On the biaxial strain in the (001) plane required for a prescribed density of AlHO2 (Pmn2_1)

For AlHO2 (Pmn2_1), the biaxial strain in the (001) plane is sought at which the density comes to 3.49 g/cm³, with a tolerance of 0.01 g/cm³. The runs are PBEsol calculations performed in Quantum ESPRESSO. Only the settings -1.5, 0, +1.5 and +3 % are accessible to the calculations.

The first run, at +3 %, gives 3.41 g/cm³. The current value is too low. It is known that stretching a crystal usually lowers its density. The search therefore moves to 0 %, which yields 3.57 g/cm³.

A straight line through the last two runs reaches the target at about +1.5 %. The nearest available setting, +1.5 %, gives 3.49 g/cm³. The target, 3.49 g/cm³, is thus reached within the tolerance after three runs.

For reference, the runs described above are tabulated below in the sequence in which they were carried out.

```json
[
  {"strain (%)": 3, "density (g/cm³)": 3.41},
  {"strain (%)": 0, "density (g/cm³)": 3.57},
  {"strain (%)": 1.5, "density (g/cm³)": 3.49}
]
```